## Biaxial strain in the (110) plane required for a target mean nearest-neighbour distance in Si3N4 (I-43d)

For Si3N4 (I-43d), the biaxial strain in the (110) plane that gives a mean nearest-neighbour distance of 1.708 Å within 0.002 Å is determined with PBEsol, using SIESTA. Runs are restricted to -4.5, -3, -1.5 and 0 %.

At -1.5 %, a value of 1.737 Å is obtained in the first run. The value obtained so far is too high. Since stretching a crystal usually moves its atoms apart, -3 % was run next, and 1.722 Å was obtained. The last two runs, joined by a straight line, point to about -4.4 %. The nearest setting that can be used is -4.5 %, where 1.709 Å is found. The tolerance is met, and the search is concluded after three runs.